Candidates: 10 crystals that contain gallium. Target maximum atomic spin moment 6.70 μB ± 0.20 μB. One calculation per candidate, PBE+U, VASP.

From earlier calculations, volume per atom is already available for each candidate:

```
candidate   structure  volume per atom (Å³)
GdGaPd           Pbcm                 20.51
Cr2Ga2GeO8       C2/m                 11.69
MnGa2O5          Cmcm                 11.20
Gd5Al9Ga6        R-3m                 19.77
LiGa3Fe2O8       Pmna                 10.49
EuLuGa2          Pbcm                 23.89
Gd3GaPd5         Imma                 20.20
EuGa3Ru6Ge      P-6m2                 16.29
Na2GaFeF7        Imma                 13.42
Gd2Ga12Pd      P4/nbm                 19.48
```

Among crystals that contain gallium, those with a larger volume per atom have mostly had a larger maximum atomic spin moment in earlier results, so the search uses volume per atom as a guide. The first candidate, Na2GaFeF7, gives 3.78 μB. To bring the result up, GdGaPd is calculated next, with a larger volume per atom of 20.51 Å³. It gives 6.96 μB. Estimate by straight line: volume per atom ≈ 19.93 Å³. Next Gd5Al9Ga6 (19.77 Å³): 6.93 μB. Above target, so smaller volume per atom next: Gd2Ga12Pd, volume per atom 19.48 Å³, gives 6.94 μB. Away from the target with Gd2Ga12Pd, contrary to what volume per atom suggested. Continuing the search. Since the value was above the target, EuGa3Ru6Ge was tried next, with a smaller volume per atom of 16.29 Å³. The result was 6.63 μB. Accepted as the crystal looked for. Total: five runs.